### Film height of GaIn5Se6 (single layer) as a function of biaxial strain in its plane

For GaIn5Se6 (single layer), the question is which biaxial strain in its plane gives a film height of 5.23 Å within 0.01 Å. Each run is a PBE calculation in GPAW 26.7.0. The answer is limited to the computed settings, which are 0, +1.2, +2.4 and +4.8 %.

At +2.4 %, the starting point, the result is 5.18 Å. Since the result falls short of the target and a single run cannot show the direction, 0 % is tried next. The result is 5.28 Å. By linear estimate from the last two runs, the target lies near +1.2 %. The run at +1.2 %, the closest setting available, gives 5.23 Å. With this run the target of 5.23 Å is reached within the tolerance, after three runs in all.

Below is a list of all runs, in the order in which they were made.

\begin{tabular}{lr}
\hline
strain (\%) & height (Å) \\
\hline
2.4 & 5.18 \\
0 & 5.28 \\
1.2 & 5.23 \\
\hline
\end{tabular}